The question addressed is which biaxial strain in the (110) plane gives HfO2 (P4_2/nmc) a strain normal to the plane of −0.550 % to within 0.080 %. The answer comes from a series of PBEsol calculations in VASP. Calculations are limited to a fixed set of settings, namely -2, -1, +1 and +2 %.

The first run, at −1 %, gives 0.402 %. It is known that a crystal that is stretched in a plane usually gets thinner across it. With the value so far too high, the workflow continues on the side this indicates and calculates +2 %, which yields −0.812 %. A straight line through the last two runs reaches the target at about +1.4 %. The nearest available setting is +1 %, which gives −0.404 %. Between +1 % and +2 %, two neighbouring settings, the result crosses the target of −0.550 %, although neither run lands within the tolerance. The workflow reports +1 % as the closest, with −0.404 %, and notes that interpolating linearly between the two results gives about +1.4 %.